The biaxial strain in the (001) plane required for a chosen Fermi velocity in CrMoN2 (Pmm2)

For CrMoN2 (Pmm2), which biaxial strain in the (001) plane brings the Fermi velocity to 3.614 ×10⁵ m/s, within 0.006 ×10⁵ m/s? Each trial is an r2SCAN calculation in VASP. The crystal structures were relaxed beforehand with PBEsol, a different method from the one used here. The available settings are -1.5, -1, -0.5 and 0 %. There are no runs at any other setting.

Starting point: 0 %, which gives 3.599 ×10⁵ m/s. Too low at an extreme setting means the search can only move one way. The next run uses −0.5 % and returns 3.630 ×10⁵ m/s. Between −0.5 % and 0 % there is no further setting, and the target of 3.614 ×10⁵ m/s lies between their results. Neither is close enough. The nearest is 0 % with 3.599 ×10⁵ m/s, and a straight line through the two results crosses 3.614 ×10⁵ m/s at about −0.24 %.